This search looked among 10 crystals with the rock-salt structure for one with a Young's modulus of 545.38 GPa, within 20.00 GPa. Candidates were calculated one after another using WC in Quantum ESPRESSO. Before the search, the volume per atom of each candidate was already known from earlier calculations:

<table>
<tr><th>candidate</th><th>volume per atom (Å³)</th></tr>
<tr><td>VSe</td><td>17.75</td></tr>
<tr><td>YP</td><td>22.00</td></tr>
<tr><td>CsCl</td><td>41.32</td></tr>
<tr><td>TaC</td><td>11.01</td></tr>
<tr><td>LaS</td><td>24.56</td></tr>
<tr><td>TiN</td><td>9.34</td></tr>
<tr><td>GaN</td><td>9.47</td></tr>
<tr><td>VC</td><td>8.77</td></tr>
<tr><td>InN</td><td>12.56</td></tr>
<tr><td>NbC</td><td>11.07</td></tr>
</table>

Among crystals with the rock-salt structure, a larger volume per atom mostly went with a lower Young's modulus in earlier results, and the search made use of this.

The first candidate was CsCl, with a Young's modulus of 16.93 GPa.

The value fell short of the target, so the search moved to a smaller volume per atom, taking VSe (17.75 Å³). It gave 53.98 GPa.

The result was below the target, and the next candidate was chosen with a smaller volume per atom. This was TiN (9.34 Å³), which gave 491.16 GPa.

This was too low, so a crystal with a smaller volume per atom came next: VC, with a volume per atom of 8.77 Å³. It gave 551.19 GPa.

The search ended here, since this crystal was the one being looked for.